## Tuning the minimum direct gap of Sn2TeSe (Pmn2_1) by strain along [100] under uniaxial stress

Using VASP with r2SCAN+rVV10, I determine at which strain along [100] under uniaxial stress the minimum direct gap of Sn2TeSe (Pmn2_1) is 0.99 eV, to within 0.01 eV. The protocol allows runs at 0, +0.8, +1.6 and +2.4 % and at no other settings.

At +2.4 %, the first calculation yields 0.86 eV.

+1.6 % is my second choice: the first run sat at one end of the available settings and returned a value that was too low, so the remaining options all lie on one side. The run with +1.6 % gives 0.90 eV.

From a straight line through the last two results, I expect the target near -0.20 %. At 0 %, the nearest setting I can use, the result is 0.99 eV.

This is within the tolerance, so I stop here.

The table below lists all runs described above, in the order in which I made them.

```
strain (%),minimum direct gap (eV)
2.4,0.86
1.6,0.90
0,0.99
```